# Data for crystals of two elements: locating a given mean nearest-neighbour distance

Among 16 crystals of two elements, one with a mean nearest-neighbour distance of 2.615 Å is wanted, to within 0.040 Å. The mean nearest-neighbour distance is obtained for each candidate in turn with HSE12s, using the unnamed plane-wave code.

Each candidate is listed below together with its mean atomic mass, which is already known.

| candidate | structure | mean atomic mass (u) |
|---|---|---|
| Ti2N | I4_1/amd | 36.6 |
| Au7Sn | Fm-3m | 187.2 |
| TiCu | P4/nmm | 55.7 |
| RuO2 | rutile | 44.4 |
| SnO2 | rutile | 50.2 |
| NbN | NiAs type | 53.5 |
| Al5Ni | C2/m | 32.3 |
| W2C | P-31m | 126.6 |
| TaN | NiAs type | 97.5 |
| NbN | rock salt | 53.5 |
| VO2 | rutile | 27.6 |
| TiIr3 | Cu3Au type | 156.1 |
| Pt2B | P4/mmm | 133.7 |
| InMo3 | P4/mmm | 100.7 |
| InS | rock salt | 73.4 |
| CoW | CsCl type | 121.4 |

Earlier results for crystals of two elements show that those with a higher mean atomic mass mostly have a larger mean nearest-neighbour distance. This trend, which holds for crystals of two elements, guides the choice of candidates.

For InS, the first candidate, the mean nearest-neighbour distance comes out at 2.811 Å.

Too high, so the search moves to a lower mean atomic mass. RuO2, at 44.4 u, yields 1.887 Å.

On a straight line through the two latest results, the target corresponds to a mean atomic mass of about 67.2 u. Among the remaining candidates TiCu is nearest, with 55.7 u. Its value is 2.596 Å.

This crystal matches the target within the tolerance and is the one sought.